We search 15 crystals of space group I4/mcm for a volume per atom of 13.98 Å³, within 0.30 Å³, using MACE-MPA-0 calculations in MACE, one candidate after another.

Each candidate's mean atomic mass is given below. It does not need to be calculated:

```json
[
  {"candidate": "SrCu2P2O6", "mean atomic mass (u)": 33.88},
  {"candidate": "AlBiO3", "mean atomic mass (u)": 56.79},
  {"candidate": "ScAlO3", "mean atomic mass (u)": 23.99},
  {"candidate": "YAlO3", "mean atomic mass (u)": 32.78},
  {"candidate": "MgTiO3", "mean atomic mass (u)": 24.03},
  {"candidate": "SrHfO3", "mean atomic mass (u)": 62.82},
  {"candidate": "Na2Au", "mean atomic mass (u)": 80.98},
  {"candidate": "Mn2B", "mean atomic mass (u)": 40.23},
  {"candidate": "V5SiB2", "mean atomic mass (u)": 38.05},
  {"candidate": "LaAlO3", "mean atomic mass (u)": 42.78},
  {"candidate": "CaRuO3", "mean atomic mass (u)": 37.83},
  {"candidate": "CaFeF4", "mean atomic mass (u)": 28.65},
  {"candidate": "Al2Au", "mean atomic mass (u)": 83.64},
  {"candidate": "HfCdO3", "mean atomic mass (u)": 67.78},
  {"candidate": "PdPbF4", "mean atomic mass (u)": 64.94}
]
```

Among crystals of space group I4/mcm, earlier results show that a higher mean atomic mass mostly goes with a larger volume per atom. We use this to choose the next candidate. Starting with ScAlO3, the result is 9.57 Å³. Too low. A higher mean atomic mass is needed, so LaAlO3 (42.78 u) is next, giving 11.16 Å³. A straight line through the last two results puts the target at a mean atomic mass of about 76.11 u. Among the candidates left, Na2Au comes nearest (80.98 u), and it gives 26.04 Å³. Next, a linear estimate from the last two results gives a mean atomic mass of about 50.02 u, so AlBiO3 (56.79 u) is calculated. It gives 11.13 Å³. Drawing a straight line through the last two results gives a mean atomic mass of about 61.41 u. The closest remaining candidate is SrHfO3, at 62.82 u, which gives 13.95 Å³. The search among the candidates therefore ends with this crystal, whose result lies within the tolerance.